The aim is to find the pressure at which the mean nearest-neighbour distance of In2PTe (Imma) reaches 2.7213 Å, to within 0.0020 Å. This is answered with r2SCAN+D3(BJ) calculations in VASP. Calculations can be run only at the following settings: 0, 2, 4, 6 and 8 GPa.

At 0 GPa, the starting point, the result is 2.7583 Å.

It is known that pressure usually brings the atoms closer together. With the present value too high, the search therefore moves to 4 GPa, which returns 2.7321 Å.

Fitting a straight line to the last two results puts the target at roughly 5.6 GPa. The closest setting that can be used is 6 GPa, and it gives 2.7203 Å.

The result is within tolerance, which concludes the search.